Tuning the volume per atom of GaInN2 (Pmc2_1) by strain along [010] under uniaxial stress

This search seeks the strain along [010] under uniaxial stress for which GaInN2 (Pmc2_1) has a volume per atom of 13.38 Å³, with a tolerance of 0.01 Å³. Each run is a PBEsol calculation performed in VASP. Calculations are available only at the following settings: -1.5, -0.75, 0, +0.75 and +1.5 %.

Starting at 0 %, one obtains 13.29 Å³.

So far the value is too low. It is known that stretching a crystal usually gives it more volume. The search therefore moves to +1.5 %, and the result is 13.38 Å³.

This is within the tolerance around the target, and no further runs are needed. The search required two runs in total.